I wanted to know at which biaxial strain in the (0001) plane the minimum direct gap of WTeS (P-3m1) would come to 1.591 eV, within 0.005 eV. This was worked out with r2SCAN+rVV10 calculations in VASP. Before these calculations, all structures had been relaxed with PBE+D3(BJ). Runs were possible only at the settings -2.25, -1.5, -0.75 and 0 %, so the calculations were limited to these values.

At 0 %, the first calculation gave 1.654 eV.

The value from the first run was too high, and that run had been made at one end of the range of settings. This left only settings on one side, and of these -1.5 % was run next, giving 1.594 eV. With 1.594 eV at -1.5 %, the target was met after two runs.